**Setting the mean nearest-neighbour distance of La2CuO4 (I4/mmm) by strain along [001] under uniaxial stress**

The mean nearest-neighbour distance of La2CuO4 (I4/mmm) depends on the strain along [001] under uniaxial stress. Target: 2.131 Å, tolerance 0.001 Å. Each run is a PBEsol calculation in VASP. The calculations cover -1, 0, +1 and +2 %. No other settings are available.

First run, at -1 %: 2.118 Å. It is known that stretching a crystal usually moves its atoms apart. The value is too low, so +1 % is the next setting. It gives 2.131 Å. That meets the target of 2.131 Å within the tolerance. No further runs are needed.